The question is which of 12 crystals of space group Imm2 reaches a band gap of 1.815 eV, within 0.090 eV. I compute the candidates one by one with PBEsol in GPAW.

I list below the mean nearest-neighbour distance of each candidate, as known from earlier calculations.

\begin{tabular}{lr}
\hline
candidate & mean nearest-neighbour distance (Å) \\
\hline
In3SbAs2 & 2.6609 \\
CsRbGa2BrCl5 & 2.6966 \\
CsRbPdBr5Cl & 2.7054 \\
Al2GaIn2Sb5 & 2.6851 \\
Al4GaAs5 & 2.4609 \\
Mg2CdWO6 & 1.9226 \\
ZrHfTi2O8 & 1.9671 \\
Ta3VWC5 & 2.1686 \\
Mg2SiH2O5 & 1.4743 \\
Al5As3P2 & 2.4008 \\
NbW3Si7Ge & 2.6176 \\
SiGe7Sn2 & 2.4867 \\
\hline
\end{tabular}

Earlier results for crystals of space group Imm2 show that those with a larger mean nearest-neighbour distance mostly have a smaller band gap. I used this to choose among the candidates.

Starting with In3SbAs2, I obtain a band gap of 0.000 eV.

Since the value is below the target, I choose Ta3VWC5, whose mean nearest-neighbour distance is smaller at 2.1686 Å. Its result is 0.000 eV.

The last result falls short, so I turn to Mg2SiH2O5, whose mean nearest-neighbour distance of 1.4743 Å is smaller. This gives 4.310 eV.

A linear estimate gives a mean nearest-neighbour distance of about 1.8762 Å. The nearest remaining candidate is Mg2CdWO6 with 1.9226 Å, and its result is 1.785 eV.

This is the crystal I was looking for.